A crystal with the wanted volume per atom among crystals that contain manganese

To find a volume per atom of 12.8 Å³ within 0.4 Å³ among 8 crystals that contain manganese, we calculated the candidates one at a time with PBEsol in VASP.

The candidates and their known values of mean atomic mass are listed below.

| candidate | structure | mean atomic mass (u) |
|---|---|---|
| BaMnO3 | R-3m | 48.05 |
| MnAl2O4 | spinel | 24.70 |
| Cs2MnF6 | Fm-3m | 48.31 |
| MnFe2PdB2 | Cmm2 | 49.11 |
| ZrMnGa2 | Cmmm | 71.40 |
| MnCoO3 | R-3 | 32.37 |
| Mn2TeSe | P3m1 | 79.11 |
| ZrMn6Al3As3 | P-6m2 | 55.89 |

The choice is guided by earlier results for crystals that contain manganese, where the volume per atom is mostly larger when the mean atomic mass is higher.

A first calculation for Mn2TeSe gives a volume per atom of 27.5 Å³. That is too high, so next comes a crystal with a lower mean atomic mass: MnCoO3, at 32.37 u. It gives 9.1 Å³. Drawing a straight line through the last two points, the target should sit near a mean atomic mass of 41.77 u. BaMnO3 is nearest among those left, with 48.05 u, and comes out at 12.8 Å³. This crystal is the one we were after, and the search ends.